## W5MoN6 (Imm2): setting the volume per atom by biaxial strain in the (001) plane

We want to know at what biaxial strain in the (001) plane the volume per atom of W5MoN6 (Imm2) comes to 10.47 Å³, give or take 0.03 Å³. To find out, we run PBEsol in VASP 6.6.1. The available settings are 0, +1.5, +3 and +4.5 %. Nothing in between can be computed.

Starting at +4.5 %, we obtain 10.72 Å³. The result so far is too high. Since stretching a crystal usually gives it more volume, the next run uses +1.5 %, which gives 10.28 Å³. The linear estimate from the last two runs is about +2.8 %. At +3 %, the nearest available setting, we get 10.49 Å³. That falls within the tolerance, so the search is finished.

All runs from this page are collected below, in the order in which they were done.

| strain (%) | volume per atom (Å³) |
|---|---|
| 4.5 | 10.72 |
| 1.5 | 10.28 |
| 3 | 10.49 |